The aim here is to find the biaxial strain in its plane at which the band gap of GeSe (single layer) reaches 1.25 eV, within 0.02 eV. This is done with calculations using PBE in GPAW 26.7.0. Only a fixed set of settings is available for the runs, namely 0, +1.5, +3 and +6 %.

Starting at 0 %, the calculated value is 1.15 eV.

Since the first result was too low and it came from the setting at the very end of the range, the search had to move in the only direction left. This led to +1.5 %, which gave 1.25 eV.

The result is within the tolerance, so the search is complete after two runs.